## Crystals that contain tin screened for a target minimum direct gap

The goal is a minimum direct gap of 1.11 eV, within 0.08 eV, and the candidates are 10 crystals that contain tin. Calculations with HSE06 in VASP are done for one candidate at a time. The crystal structures had been relaxed with r2SCAN+rVV10 before these calculations were run.

Below is a table of the candidates and their known mean atomic mass.

| candidate | structure | mean atomic mass (u) |
|---|---|---|
| Sn3TeSe5 | R3 | 97.6 |
| HfSn2Se3S3 | Cm | 83.2 |
| BaSnBr2O2 | P4mm | 74.6 |
| Si3SnO6 | R3 | 29.9 |
| PtSn3SeS7 | P3m1 | 71.2 |
| SiSnC2 | P-6m2 | 42.7 |
| ZnCdSnO3 | P4mm | 57.4 |
| SnO | Pmn2_1 | 67.4 |
| GeSnTeSe | Pm | 99.5 |
| Sn3Sb6Te11Se | Cm | 122.3 |

For crystals that contain tin, earlier results indicate that the minimum direct gap is mostly smaller where the mean atomic mass is higher. The choice of candidates follows this trend.

The first candidate is Sn3Sb6Te11Se, and its minimum direct gap comes out at 0.52 eV. This is too low, so the next candidate has a lower mean atomic mass: GeSnTeSe, whose mean atomic mass is 99.5 u. It gives 1.06 eV. That value is close enough to 1.11 eV, so this crystal is the one sought, found after two runs.